At which biaxial strain in the (0001) plane does the volume per atom of Ti3NiS6 (R-3) reach 17.12 Å³, within 0.03 Å³? This is answered here by calculations with r2SCAN in VASP. For reference, the available settings are -0.8, 0, +0.8 and +1.6 %, and no others.

Starting at 0 %, the calculation gives 16.92 Å³.

The current value is too low. From physics, stretching a crystal usually gives it more volume, so the search steps to +0.8 %. This gives 17.11 Å³.

This falls within the tolerance, so the search is complete.